For ZnS (zinc blende), the share of S replaced by Se giving a band gap of 1.9 eV within 0.1 eV is located with r2SCAN calculations in GPAW 26.7.0. Prior to these calculations, the structures were relaxed with PBEsol. Calculations are available only at 0, 25, 50, 75 and 100 %.

At 0 %, the first run yields 2.8 eV. The first run used an extreme setting and gave a value above the target, so only settings on one side remain. The next is 25 %, which gives 2.5 eV.

From a straight line through the last two results, the target lies at about 75 %. We run at 75 %, the nearest setting available, and obtain 2.1 eV. The step was in the right direction but too short. Going further, to 100 %, gives 1.9 eV. This lies within tolerance, so the search stops after four runs.